In this section I try to find which of 11 crystals that contain lead has a maximum zone-centre phonon frequency without LO shift of 854.77 cm⁻¹ to within 30.00 cm⁻¹, calculating the maximum zone-centre phonon frequency without LO shift of one candidate after another with PBEsol in VASP 6.6.1.

The mean nearest-neighbour distance of each candidate is already known from earlier calculations and is listed in the table below.

```
candidate,structure,mean nearest-neighbour distance (Å)
MgAl4PbO8,F-43m,1.9709
CsNaPb2Cl6,P4/mmm,3.0116
IrPb,R-3m,2.8238
SrZrTiPbO6,Pmm2,2.0551
CaSn2PbO6,Pmm2,2.1140
HfPb,CsCl type,3.0850
TaNi2Pb,Heusler,2.6846
Ca2ZrPbO6,Fm-3m,2.2238
NbPb2O4,I4/mmm,2.1307
Ca2PbO4,Pbam,2.2305
Ca2TiPbO6,Fm-3m,2.1220
```

Previous results for crystals that contain lead reveal a tendency for a larger mean nearest-neighbour distance to accompany a lower maximum zone-centre phonon frequency without LO shift, and the candidates were chosen with this in mind. I started with CsNaPb2Cl6, and its maximum zone-centre phonon frequency without LO shift comes out as 256.94 cm⁻¹. The value is below the target, so the search moves to a candidate with a smaller mean nearest-neighbour distance. This is Ca2ZrPbO6, whose mean nearest-neighbour distance is 2.2238 Å, and it gives 830.61 cm⁻¹. This value is sufficiently close to the target, so this crystal is the one the search was aiming for.